**Finding the pressure that gives BaF2 (fluorite) a target minimum direct gap**

Target: a minimum direct gap of 7.08 eV for BaF2 (fluorite), within 0.03 eV. The setting varied is pressure, and each run is carried out with PBEsol in VASP 6.6.1. The workflow supports runs at the following settings only: 0, 2, 4, 6 and 8 GPa.

We start at 0 GPa, which gives 6.95 eV. With the first run at the limit of the range giving too low a value, the remaining settings all lie on one side of it. Of these, 4 GPa is taken next. The result is 7.23 eV.

A straight line through the last two runs reaches the target at about 1.9 GPa. The nearest available setting is 2 GPa, which gives 7.10 eV. As this falls within the tolerance, the search is complete after three runs.

The table below lists every run described above, in the order in which it was carried out.

```
pressure (GPa)	minimum direct gap (eV)
0	6.95
4	7.23
2	7.10
```